The aim is to find the biaxial strain in the (001) plane at which Na2Se (antifluorite) has a mean nearest-neighbour distance of 2.9643 Å, within 0.0020 Å. Method: PBE+D3(BJ) in CP2K. The search is limited to 0, +1, +2 and +3 %, as runs at other settings are not possible.

At 0 % the result is 2.9228 Å.

The value so far is too low. Since stretching a crystal usually moves its atoms apart, the next setting is +1 %. It gives 2.9361 Å.

A straight line through the two latest runs points to about +3.1 %. The run at +3 %, closest to it, gives 2.9641 Å.

That result is close enough to 2.9643 Å. The search stops after three runs.